At which pressure does the density of VMo3SeS7 (Cm) reach 5.465 g/cm³ within 0.020 g/cm³? Determined by calculations with PBE+D3(BJ) in the unnamed plane-wave code. Only the settings 0, 2, 4 and 6 GPa are available for runs.

The first run, at 0 GPa, gives 5.129 g/cm³. As pressure raises the density, a value that is too low points to 2 GPa. That run gives 5.309 g/cm³. A straight line through the last two runs reaches the target at about 3.7 GPa. The nearest available setting, 4 GPa, gives 5.455 g/cm³. Done: 4 GPa, 5.455 g/cm³, after three runs.